Search for the share of Hf replaced by Sn that yields a specified density in ZrHfS4 (P2/m)

Calculations with rev-vdW-DF2, performed in CP2K 2026.2, are used to find the share of Hf replaced by Sn that brings the density of ZrHfS4 (P2/m) to 4.3 g/cm³ within 0.1 g/cm³. The settings accessible to the calculations are restricted to 0, 25, 50, 75 and 100 %.

The search is started at 25 %, which yields 4.8 g/cm³.

As the value is too high and one run gives no indication of the direction to take, the calculation is repeated at 0 %, yielding 5.0 g/cm³.

The last change moved the result away from the target. The setting is therefore changed in the opposite direction, to 75 %, which gives 4.3 g/cm³.

The result therefore agrees with the target of 4.3 g/cm³ within the tolerance, so no further runs were made. In total, three runs were required.

The runs are summarized below in chronological order.

```
share replaced (%)  density (g/cm³)
25                              4.8
0                               5.0
75                              4.3
```